## Elastic constant C13 across crystals of space group P-3m1 and the search for a target value

The task is to pick out, from 16 crystals of space group P-3m1, a crystal whose elastic constant C13 is 58 GPa within 7 GPa. Each candidate is calculated in turn with PET-OMAD-S, using UPET. Here is the formation energy of each candidate, as known from earlier calculations:

| candidate | formation energy (eV/atom) |
|---|---|
| NbGaTe2 | -0.200 |
| Ir3Si2 | -0.641 |
| HfNb2 | 0.075 |
| Ti2Nb4C3 | -0.606 |
| AlIn2N3 | -0.244 |
| Ta4V6SiGe | -0.334 |
| HfTiVN3 | -1.655 |
| Ge3Te2S | -0.128 |
| YGa2N3 | -0.635 |
| Mg3As2 | -0.609 |
| Tl2PdSi2 | 0.148 |
| Mg3Sb2 | -0.384 |
| RbAu3Se2 | -0.357 |
| HfTaC2 | -0.420 |
| ZrNb2MoN4 | -1.101 |
| TiTaN2 | -1.429 |

Among crystals of space group P-3m1, a higher formation energy has mostly gone with a lower elastic constant C13 in earlier results. That helped decide which candidate to try. The first calculation, for NbGaTe2, gave 39 GPa. That is too low, so the next candidate has a lower formation energy: Ta4V6SiGe, with -0.334 eV/atom. It gave 139 GPa. A straight line through the last two results puts the target at a formation energy of about -0.225 eV/atom. Of the candidates left, AlIn2N3 comes nearest, at -0.244 eV/atom, and it gave 81 GPa. The short version is that the search found nothing. Its guiding rule and the values we have so far point to a formation energy between -0.244 eV/atom and -0.200 eV/atom for the crystal we are after. Among the candidates still untried, none has a value in that interval. Of everything we computed, NbGaTe2 was nearest, at 39 GPa.